## Value of biaxial strain in the (0001) plane giving a required density for WTeO6 (R-3)

At which biaxial strain in the (0001) plane does the density of WTeO6 (R-3) reach 6.45 g/cm³, within 0.01 g/cm³? Calculations with PBE in CP2K 2026.2 answer this. No settings other than 0, +1, +2 and +3 % are available for runs.

The first run, at 0 %, gives 6.56 g/cm³. So far the result is too high, and because stretching a crystal usually lowers its density, the search moves to +1 %: 6.46 g/cm³. This meets the target within the tolerance. The search ends after two runs.